Selection of films with (11-20) faces by surface energy

The search seeks, among 12 films with (11-20) faces, one with a surface energy of 1.0 J/m² to within 0.1 J/m², calculating each candidate in turn with PET-MAD-S 1.6 in UPET.

From earlier calculations, the candidates have the following mean nearest-neighbour distances.

```
candidate          crystal structure    film  mean nearest-neighbour distance (Å)
Al4AsP3(11-20)                   R3m   7.9 Å                                 2.34
La2Au2SnAs(11-20)              P-6m2   4.7 Å                                 2.83
Al2In3P5(11-20)                  R3m   4.1 Å                                 2.39
GaAlN2(11-20)                   P3m1   4.7 Å                                 1.84
HfNbC2(11-20)                  P-6m2   4.8 Å                                 2.10
TaSiC2(11-20)                    R3m   9.6 Å                                 1.90
Cd4Te3Se(11-20)                  R3m  11.5 Å                                 2.73
ScInN2(11-20)                   P3m1   3.5 Å                                 2.03
Al4InAs3P2(11-20)                R3m   6.0 Å                                 2.40
LaCuSO(11-20)                  P-6m2   4.0 Å                                 2.15
NaInSe2(11-20)                  R-3m   6.0 Å                                 2.69
ZnHgTeSe(11-20)                 P3m1   6.5 Å                                 2.51
```

Among films with (11-20) faces, a larger mean nearest-neighbour distance has mostly gone with a lower surface energy in earlier results. The choice of candidates follows this rule.

Cd4Te3Se(11-20) is taken first and gives 0.3 J/m². Too low, so the search turns to a smaller mean nearest-neighbour distance, choosing ZnHgTeSe(11-20) (2.51 Å), which gives 0.3 J/m². To raise the result, Al4AsP3(11-20), with a smaller mean nearest-neighbour distance of 2.34 Å, is calculated next: 0.9 J/m². This meets the target of 1.0 J/m² within the tolerance, so the crystal is the one looked for.